**Selecting from films that contain cadmium for a required electron affinity**

The aim is to find which of 12 films that contain cadmium has an electron affinity of 4.443 eV to within 0.030 eV. Candidates are taken one at a time and calculated with LDA in GPAW. All structures used here were first relaxed with PBEsol.

We start from results that are already available. Earlier calculations give the following values of band gap for the candidates.

```
candidate,crystal structure,film,band gap (eV)
HgCdSe2(11-20),P3m1,6.5 Å,1.337
Mg4CdO5(10-10),–,"14 Å, Cd at the surface",1.427
MgCdTeS(11-20),P3m1,8.6 Å,1.766
MgZnCdO3(100),Imm2,5.0 Å,1.103
Cd3TeSe2(11-20),P3m1,8.8 Å,1.197
CdZnS2(11-20),P3m1,7.9 Å,2.021
MgZn2CdTe4(010),Cm,4.4 Å,2.477
Cd2HgTe2Se(11-20),P3m1,9.0 Å,1.000
CdGeAsP(11-20),R3m,4.1 Å,1.098
Cd3Hg2Ge5N10(11-20),–,"8 Å, Hg at the surface",0.326
CdGeP2(11-20),R3m,8.0 Å,0.396
CdTe(10-10),wurtzite,7.9 Å,1.281
```

In films that contain cadmium, as earlier results show, the electron affinity mostly decreases as the band gap becomes larger. This served as our guide in the search.

The search begins with Mg4CdO5(10-10). Its electron affinity is 4.406 eV. To bring the value up, we take CdTe(10-10), which has a smaller band gap (1.281 eV). This gives 4.206 eV. Here the result for CdTe(10-10) went against the trend in band gap, moving away from the target. We take this into account and continue. Since the value is too low, the next choice is Cd2HgTe2Se(11-20), with a smaller band gap of 1.000 eV. Its result is 4.452 eV. This is within the tolerance of the target value, so this crystal is the one we wanted and no further candidates need to be checked.